### Density of states near the Fermi level of Ta3Mo5 (Pmmm) as a function of biaxial strain in the (010) plane

Which biaxial strain in the (010) plane brings the density of states near the Fermi level of Ta3Mo5 (Pmmm) to 0.60 states/eV per atom? We accept results within 0.01 states/eV per atom. Each run is done with SIESTA at the BLYP level. Structure relaxation was done separately, with r2SCAN. Runs are only possible at -3, -1.5, 0, +1.5 and +3 %.

At −3 %, the first calculation gives 0.51 states/eV per atom. The opening run used one end of the settings. Its value is below what we want. Only the settings on one side can help now. With 0 %, the result is 0.54 states/eV per atom. The last step went the right way but not far enough. The next run is further on, at +1.5 %. It gives 0.57 states/eV per atom. A straight line through the last two runs reaches the target at about +3.0 %. The nearest available setting is +3 %, which gives 0.60 states/eV per atom. This value is close enough to the target of 0.60 states/eV per atom. The search took four runs.